## Finding the pressure at which Nb (bcc) reaches a given Fermi velocity

The target is a Fermi velocity of 5.811 ×10⁵ m/s for Nb (bcc), within 0.010 ×10⁵ m/s, and the setting to find is the pressure. The runs used PBEsol in VASP 6.6.1. Settings other than 0, 2, 4 and 6 GPa cannot be run.

The first setting is 0 GPa. The result is 5.782 ×10⁵ m/s. With the first run at the limit of the range giving a value that was too low, every remaining setting lies on one side of it. Next in line was 2 GPa, which gave 5.847 ×10⁵ m/s. The search ends without a setting inside the tolerance. 0 GPa and 2 GPa are neighbours, and 5.811 ×10⁵ m/s falls between their results, yet both miss it. 0 GPa comes closest with 5.782 ×10⁵ m/s. Interpolating linearly between the two gives about 0.9 GPa for 5.811 ×10⁵ m/s.